# Which of the crystals that contain cadmium has the required formation energy?

We are given 11 crystals that contain cadmium and wish to find one whose formation energy lies within 0.060 eV/atom of -1.520 eV/atom. The formation energy is computed for a single candidate at a time, with PBEsol in VASP 6.6.1.

Earlier calculations have provided the mean nearest-neighbour distance for every candidate. These are collected in the following table.

| candidate | structure | mean nearest-neighbour distance (Å) |
|---|---|---|
| Cd3Ni3Te4 | Pm | 2.5774 |
| Cd6TeSe2S3 | Cm | 2.5757 |
| Mg3Cd3As4 | P-42m | 2.6851 |
| CdGeAs2 | Aem2 | 2.4692 |
| Cd2AuSn | F-43m | 3.0285 |
| Cd3SnS4 | Cmmm | 2.7146 |
| Mg7Zn2CdSe4S6 | P1 | 2.4312 |
| ZnAl4CdO8 | F-43m | 1.9400 |
| Cd2GeSnO6 | R3 | 1.9868 |
| MgZnCd2TeSe3 | P1 | 2.5353 |
| CdCoB2 | Amm2 | 2.0142 |

In earlier results for crystals that contain cadmium, those with a larger mean nearest-neighbour distance have mostly had a higher formation energy, so we choose candidates with this in mind. The first candidate is Mg7Zn2CdSe4S6, whose formation energy comes out at -1.125 eV/atom. The result is above the target. The next candidate should have a smaller mean nearest-neighbour distance, and Cd2GeSnO6, at 1.9868 Å, gives -1.480 eV/atom. This is the crystal we were looking for, so the search ends here.